### Finding the pressure at which ZnPbTeS (P4/mmm) reaches the wanted Fermi velocity

Using LDA+SOC in FLEUR, I looked for the pressure that brings the Fermi velocity of ZnPbTeS (P4/mmm) to 5.36 ×10⁵ m/s, to within 0.01 ×10⁵ m/s. Before these calculations, the structures had been relaxed with r2SCAN. Keep in mind that we can run it at 0, 0.5, 1 and 1.5 GPa, and at no other setting.

The first setting tried was 0 GPa, and it gave 5.15 ×10⁵ m/s.

Next comes 0.5 GPa, with a result of 5.22 ×10⁵ m/s. The reason for this choice is that the first run, at an end of the available settings, gave a value that was too low, which leaves only one side open.

A linear estimate from the last two runs gives about 1.50 GPa. The next run was therefore at 1.5 GPa, the nearest available setting, with a result of 5.36 ×10⁵ m/s.

This result is close enough to 5.36 ×10⁵ m/s, so no further runs are needed. The search took three runs in total.